We sought the share of Si replaced by Ge at which the lattice parameter b of HfCo2Si2 (I4/mmm) reaches 5.278 Å, within 0.005 Å, using SevenNet-l3i5 calculations in SevenNet 0.13.0. Runs can be performed at 0, 25, 50, 75 and 100 %, and at no other setting.

The starting point was 100 %, which gave 5.384 Å.

Starting at the limit of the range, the first run gave too high a value. The remaining settings all lie on one side of it. Of these, 50 % comes next. Its run gives 5.325 Å.

Drawing a straight line through the last two results gives about 10 % for the target. The closest setting available, 0 %, gave 5.281 Å.

This lies within the tolerance of the target value. No further runs are needed.